### Strain along [1-100] under uniaxial stress and the transverse strain of Y2PN (R-3m)

The goal is the strain along [1-100] under uniaxial stress at which Y2PN (R-3m) has a transverse strain of -0.22 %, to within 0.04 %. Runs use PET-OMAD-S in UPET. Runs are restricted to -1.6, -0.8, +0.8 and +1.6 %, and no other settings can be requested.

Starting at -1.6 %, the result is 0.44 %. A crystal that is stretched in one direction usually shrinks across it. With the value so far too high, the search continues at -0.8 %, which yields 0.22 %. From a linear estimate the target lies at about +0.80 %. Running at the nearest setting, +0.8 %, yields -0.23 %. That is close enough to the target of -0.22 %, and no further runs are needed.